This section asks which share of Sn replaced by Ti gives SnO2 (Pa-3) a volume per atom of 9.658 Å³, within 0.070 Å³, and answers it with PBEsol calculations in GPAW 26.7.0. Calculations can be done at 0, 25, 50, 75 and 100 % and at no other setting.

At 100 %, the first run gives 9.522 Å³. A value that is too low at the outermost setting leaves a single direction open. The search therefore continues with 50 % and obtains 10.280 Å³. Since the target falls between the results at 50 % and 100 %, a run at 75 %, which lies between the two, comes next and gives 9.894 Å³. The search ends without a setting within the tolerance. Between 75 % and 100 %, which are adjacent, the result crosses 9.658 Å³, and 100 % comes closest with 9.522 Å³. Interpolating linearly between them gives roughly 91 %.